Pressure required for a target minimum direct gap in S (R-3)

Calculations with LDA, carried out in FLEUR MaX-R8.1, were used to determine the pressure at which the minimum direct gap of S (R-3) equals 2.080 eV within 0.010 eV. Structural relaxation was carried out separately, with HSE06+D3, before the properties were computed. Results exist for the settings 0, 0.5, 1 and 2 GPa only. Intermediate settings were not computed.

The run at 0 GPa, the first of the series, gives 2.186 eV. The search began at the end of the range of settings. That result exceeded the target, which leaves settings in only one direction. Accordingly, 1 GPa followed, with a result of 2.007 eV. A straight line through the last two runs reaches the target at about 0.59 GPa. The nearest available setting is 0.5 GPa, which gives 2.083 eV. This is within the tolerance, and the search ends here.